## Strain along [111] under uniaxial stress needed for a given mean nearest-neighbour distance in CdS (zinc blende)

We look for the strain along [111] under uniaxial stress that brings the mean nearest-neighbour distance of CdS (zinc blende) to 2.5642 Å, within 0.0006 Å, using PBE calculations in GPAW. The accessible settings are limited to -1, 0, +1 and +2 %.

A first run at 0 % yields 2.5617 Å. The result so far is too low. As stretching a crystal usually moves its atoms apart, the search moves to +2 %, which yields 2.5665 Å.

A linear estimate from the last two runs gives about +1.0 %. The next run uses the nearest setting, +1 %, and gives 2.5640 Å. This matches the target of 2.5642 Å within the tolerance, so the search ends after three runs.